## A survey of crystals of space group I4/mmm that contain tungsten for a chosen longitudinal speed of sound

Calculations with UPET 0.3.1 at the PET-OMat-S level are applied to 14 crystals of space group I4/mmm that contain tungsten, one at a time, to find a crystal whose longitudinal speed of sound is 4.83 km/s within 0.09 km/s.

The table below gives the mean atomic mass of each candidate, which is known beforehand.

```
candidate,mean atomic mass (u)
WSi2,80
TiW2,139
Ni8W,73
W2MoSi6,70
Co6W,77
Ru8W,110
Hf2WC3,96
NbW4,166
Nb5W2,119
AgW4,169
WGe2,110
TaNb2W5,161
V2W,95
Nb2W2C3,84
```

Since earlier results for crystals of space group I4/mmm that contain tungsten show that those with a higher mean atomic mass mostly have a lower longitudinal speed of sound, the mean atomic mass of each candidate offered a guide to where its longitudinal speed of sound would lie. Calculated first, AgW4 has a longitudinal speed of sound of 4.31 km/s. Too low a result leads next to TiW2, whose mean atomic mass of 139 u is lower, and the calculation gives 4.46 km/s. Since the target is undershot, the next candidate is Nb5W2, whose mean atomic mass is lower at 119 u, and it returns 4.61 km/s. A straight line through the last two points indicates a mean atomic mass of about 90 u, and V2W, whose mean atomic mass of 95 u is the nearest among the rest, returns 4.86 km/s. As this result meets the target within the tolerance, this crystal is the one being looked for, and the search was complete after four runs.